Here is our question. Which of 15 crystals that contain aluminium has a minimum direct gap of 1.486 eV, within 0.100 eV? We calculate the minimum direct gap for one candidate at a time, using LDA in FLEUR. The table below lists the mean atomic mass of every candidate. These values are already known.

| candidate | mean atomic mass (u) |
|---|---|
| Al2SbAs (P3m1) | 62.7 |
| LuAl2BiO6 (P4/mmm) | 53.4 |
| GaAlSb2 (P-4m2) | 85.1 |
| TaAlPb2O6 (P4/mmm) | 71.8 |
| GaAlP2 (P-4m2) | 39.7 |
| GaAlN2 (P-4m2) | 31.2 |
| AlGa2N3 (P3m1) | 34.7 |
| ScAlGaInO6 (R3) | 35.2 |
| ScAlO3 (cubic perovskite) | 24.0 |
| LaAl2BiO6 (P4/mmm) | 49.8 |
| Sc2AlBiO6 (R3) | 42.2 |
| Al3SbP2 (P3m1) | 44.1 |
| Ba2TaAlO6 (P4/mmm) | 57.9 |
| LuSc2AlO6 (R3) | 38.8 |
| YAlAsP (R3m) | 55.4 |

The mean atomic mass is a good guide here. For crystals that contain aluminium, earlier results show that a higher mean atomic mass mostly means a smaller minimum direct gap. We choose candidates with this in mind.

Let us begin with Ba2TaAlO6. Its minimum direct gap is 1.186 eV. The target is higher than this. We move to a crystal with a lower mean atomic mass. That is LuAl2BiO6, at 53.4 u. The result is 2.854 eV. A linear estimate from the last two results places the target near a mean atomic mass of 57.1 u. The closest remaining candidate is YAlAsP, at 55.4 u, giving 1.423 eV. This crystal is the one we wanted. The search ends after three runs.